Among 11 crystals of space group Cmmm, one is sought whose transverse speed of sound equals 4.111 km/s within 0.100 km/s. The candidates are calculated one after the other with MACE-MPA-0+D3(BJ) in MACE.

The table below lists the mean atomic mass of each candidate, which is already known.

```
candidate   mean atomic mass (u)
TaSbO4                     61.12
Sc3AlN4                    27.23
SiGe2PbO8                  42.38
Ba2CaTi3O9                 40.16
VAlO4                      23.65
Ba3ZrSn2O9                 58.98
SiGeO4                     27.45
Lu3NbO7                    66.35
K2PtI2Br2                  98.13
HfGeO4                     52.52
Sc3TaO7                    38.89
```

The choice is guided by earlier results for crystals of space group Cmmm: where the mean atomic mass is higher, the transverse speed of sound mostly takes a smaller value.

For Sc3AlN4, the first candidate, the calculation gives 6.145 km/s. The result lies above the target. The next choice is therefore TaSbO4, whose mean atomic mass of 61.12 u is higher. Its result is 2.617 km/s. A straight line through the last two results puts the target at a mean atomic mass of about 46.77 u. Of the crystals left, SiGe2PbO8 comes nearest, with 42.38 u. It gives 4.067 km/s. This crystal is therefore the one sought, and the search ends.